Sought: the share of Na replaced by Li that gives NaGaS2 (I-42d) a band gap of 2.908 eV, within 0.020 eV. All runs were made with PBEsol in GPAW 26.7.0. No settings other than 0, 25, 50, 75 and 100 % were considered in the calculations.

A first run is made at 0 %. It gives 2.545 eV.

The extreme setting used first gave too low a value. Consequently, only the settings on one side were left to be tried, and the run with 25 % followed, yielding 2.642 eV.

The target is estimated at about 94 % by a straight line through the two latest runs. The nearest setting that can be used is 100 %, and it gives 2.905 eV.

This value lies within the tolerance, so the search was concluded after three runs.